The aim is to find the biaxial strain in the (001) plane that brings the strain normal to the plane of HfNbPb2O6 (P4/mmm) to 0.53 %, within a tolerance of 0.10 %. The calculations are carried out with PBEsol in VASP. No settings other than -1.5, -0.75, +0.75 and +1.5 % could be computed in this series.

Starting at +0.75 %, the calculation yielded -0.49 %. Since the value so far is too low and a crystal that is stretched in a plane usually gets thinner across it, the search continued with -0.75 %. This run gave 0.49 %. The target is thus met within the tolerance, and the search concludes.